It is to be found which of 8 crystals with the half-Heusler structure reaches a minimum optical phonon frequency of 185.03 cm⁻¹ to within 2.00 cm⁻¹. For this, WC calculations in SIESTA 5.4.2 are run on one candidate at a time.

The table below lists the known mean atomic mass of each candidate.

```
candidate	mean atomic mass (u)
NbFeSb	90.17
HfRuTe	135.72
TiCoBi	105.26
ZrRuTe	106.63
KNaO	26.03
VFeSb	76.18
TaFeSb	119.52
HfCoBi	148.80
```

Earlier results for crystals with the half-Heusler structure show that those with a higher mean atomic mass mostly have a lower minimum optical phonon frequency. This trend is used to guide the choice of candidates.

A first calculation was made for HfRuTe, giving 160.26 cm⁻¹.

To bring the result up, a candidate with a lower mean atomic mass is needed. The next calculation is for NbFeSb, with a mean atomic mass of 90.17 u, and gives 210.79 cm⁻¹.

A linear estimate from the last two results places the target near a mean atomic mass of 113.39 u. The closest remaining candidate is TaFeSb, at 119.52 u, for which 183.99 cm⁻¹ was obtained.

The result matches the target, 185.03 cm⁻¹, and this crystal is accepted. The search is completed after three runs.